Which of 11 crystals that contain germanium has a band gap of 5.3 eV, within 0.2 eV? We calculated the band gap with HSE06 in VASP, one candidate at a time. Structural relaxation had been carried out beforehand using PBEsol. The following table gives the known mean atomic mass of each candidate.

\begin{tabular}{lr}
\hline
candidate & mean atomic mass (u) \\
\hline
SiGe2SnO8 (P1) & 35.00 \\
GeSnO4 (Cmmm) & 42.56 \\
SiGeSn2O8 (Pmmm) & 38.84 \\
SiGeO4 (P2) & 27.45 \\
Li4Ti2SiGeO10 (P-4m2) & 21.34 \\
Cd2GePbO6 (R3) & 60.06 \\
CaCu2GeTe4 (Ama2) & 93.77 \\
Zr2SiGeS2 (P-4m2) & 57.88 \\
HfSi4GeO12 (C2) & 30.86 \\
Si3GeSn2N8 (Pm) & 36.17 \\
MgAg2GeS4 (Ama2) & 55.11 \\
\hline
\end{tabular}

The choice of candidates was guided by earlier results for crystals that contain germanium, in which a higher mean atomic mass mostly goes with a smaller band gap.

For CaCu2GeTe4, the first candidate, the calculation yields 0.0 eV. The value lies below the target. The next candidate, GeSnO4, has a lower mean atomic mass of 42.56 u and gives 2.8 eV. To raise the result, we selected a crystal with a lower mean atomic mass: Li4Ti2SiGeO10, at 21.34 u. Its calculation yields 5.4 eV. With the tolerance met, this crystal is identified as the one sought.